Runs with r2SCAN in VASP are used to find a crystal with a formation energy of -0.143 eV/atom, within 0.010 eV/atom. There are 9 crystals of space group Fmm2 that contain molybdenum to choose from, and they are calculated one at a time. Previous calculations provide the volume per atom of all candidates. The table below lists them.

```
candidate   volume per atom (Å³)
W2MoSi4Ge2                13.960
NbWMo                     16.421
WMo3N4                    10.053
Co3Ir5Mo8                 14.077
TaWMo                     16.451
NbWMoSi6                  13.783
Co5Ir3Mo8                 13.550
TaWMoSi6                  13.768
Nb3W2Mo2                  16.669
```

Within crystals of space group Fmm2 that contain molybdenum, the formation energy is mostly higher where the volume per atom is larger. This rule from earlier results directs the search. Nb3W2Mo2 is calculated first. It gives -0.030 eV/atom. This result is too high. A crystal with a smaller volume per atom is therefore next. This is NbWMo, with a volume per atom of 16.421 Å³. It gives -0.067 eV/atom. This is above the target. The next crystal is W2MoSi4Ge2, whose volume per atom of 13.960 Å³ is smaller. It gives -0.198 eV/atom. This is below the target. The next crystal is Co3Ir5Mo8, whose volume per atom of 14.077 Å³ is larger. It gives -0.141 eV/atom. This is within the tolerance. This crystal is the one sought.